## Search over share of S replaced by Se for a wanted extinction coefficient at 589 nm of CuInS2 (P-4m2)

For CuInS2 (P-4m2), the share of S replaced by Se was sought at which the extinction coefficient at 589 nm equalled 0.267 to within 0.010. The runs used r2SCAN (shifted to the HSE06 gap) in VASP 6.6.1. The set of settings at which runs could be made was restricted to 0, 12.5, 62.5 and 87.5 %.

At 12.5 %, the first run gave 0.299. The value was above the target. Since one run gave no direction, a second run followed at 87.5 %, giving 0.513. A linear estimate from the last two runs put the target at about 1 %, so the next run was made at the nearest available setting, 0 %. It gave 0.264. The result lay close enough to the target of 0.267, so the search stopped here.